Runs with PBEsol in Quantum ESPRESSO are used to determine the pressure at which BeO (wurtzite) has a basal-plane phonon-limited electron mobility at 300 K of 462 cm²/(V s), within 6 cm²/(V s). For the mobility, the bands were fitted to HSE06 in VASP, and the electron–phonon couplings come from a GGA in Quantum ESPRESSO. The settings open to calculation are limited to 0, 5, 10 and 20 GPa.

Starting at 10 GPa, the result is 402 cm²/(V s).

Too low, but with only one point the direction is unclear. A second run at 20 GPa gives 339 cm²/(V s).

A linear estimate from the last two runs puts the target at roughly 0.5 GPa. The closest setting available is 0 GPa, and it gives 463 cm²/(V s).

The result is within the tolerance, and no further runs are needed.

Below is the full set of runs, listed in the order performed.

\begin{tabular}{lr}
\hline
pressure (GPa) & basal-plane phonon-limited electron mobility at 300 K (cm²/(V s)) \\
\hline
10 & 402 \\
20 & 339 \\
0 & 463 \\
\hline
\end{tabular}